**Finding the share of N replaced by C that gives Zr7HfN8 (C2/m) a set volume per atom**

Task: find the share of N replaced by C at which the volume per atom of Zr7HfN8 (C2/m) reaches 12.14 Å³ within 0.04 Å³, using PBE calculations in SIESTA. The available settings are 0, 37.5, 62.5, 75 and 100 %, and no others.

The run at 62.5 % comes out at 12.70 Å³. Too high, and one run shows no direction, so a second run follows at 75 %: 12.82 Å³. The last two runs, joined by a straight line, point to about 4 %. At 0 %, the closest available, the result is 12.15 Å³. The target of 12.14 Å³ is met within the tolerance, and the search stops here.